**Search for the pressure that gives Li2HfF6 (P-31m) the wanted band gap**

The aim is to find the pressure at which Li2HfF6 (P-31m) has a band gap of 7.654 eV (within 0.004 eV), using vdW-DF3-opt2 calculations carried out with Quantum ESPRESSO. Only the settings 0, 3, 6 and 9 GPa were accessible in the calculations.

The search begins at 6 GPa, where the result is 7.680 eV. With the result too high and no direction yet known, a second calculation at 9 GPa gives 7.707 eV. A linear estimate from the last two points puts the target near 3.1 GPa, so the next run is at 3 GPa, the closest available setting. It yields 7.652 eV. The result meets the target of 7.654 eV within the tolerance, which ends the search.

Below, the complete set of runs described in this section is given in the sequence in which they were made.

| pressure (GPa) | band gap (eV) |
|---|---|
| 6 | 7.680 |
| 9 | 7.707 |
| 3 | 7.652 |